Task: find which of 9 crystals that contain arsenic had a formation energy of −0.3397 eV/atom, within 0.0200 eV/atom. The formation energy was calculated with AM05 in SIESTA 5.4.2, one candidate at a time.

Before the runs, the mean atomic mass of all candidates was available, as follows.

| candidate | mean atomic mass (u) |
|---|---|
| RbMg4As2P (P4/mmm) | 45.44 |
| Al2Ga3As2N3 (R3m) | 45.50 |
| GaIn5Sb3As3 (Cm) | 102.82 |
| AlGa7Sb4As4 (Pm) | 81.36 |
| InBSbAs (Pmm2) | 80.58 |
| Al2In3BAs6 (Cm) | 71.56 |
| In4Sb3As (P-43m) | 112.44 |
| In4As3P (Pmm2) | 89.38 |
| AgAsO2 (C2/m) | 53.70 |

Earlier results for crystals that contain arsenic showed that those with a higher mean atomic mass mostly had a higher formation energy. This guided the choice of candidates.

The search began with AlGa7Sb4As4. Result: −0.2183 eV/atom.

Too high, so a crystal with a lower mean atomic mass was taken next: Al2In3BAs6 (mean atomic mass 71.56 u). It gave −0.1283 eV/atom.

Al2In3BAs6 went the wrong way, against the rule of thumb. The mean atomic mass evidently did not decide the result alone. Continued. To bring the value down toward the target, a lower mean atomic mass was tried: Al2Ga3As2N3, at 45.50 u, which gave −0.3492 eV/atom.

That matched the target of −0.3397 eV/atom within the tolerance, and the search among crystals stopped here.